The minimum direct gap of SrSe (rock salt) is to be brought to 2.961 eV, within 0.004 eV, by choice of the strain along [001] under uniaxial stress. Runs at several settings are calculated with PBE in SIESTA 5.4.2. No settings other than -0.75, 0, +0.75 and +1.5 % are accessible for the runs.

At 0 %, a value of 2.991 eV is found in the first run. This lies above the target. To see which way to go, a second run is made at +1.5 %, which gives 2.926 eV. The linear estimate from the last two runs is about +0.69 %. At +0.75 %, the closest setting available, 2.960 eV is obtained. The target of 2.961 eV is reached within the tolerance. No further settings were tried.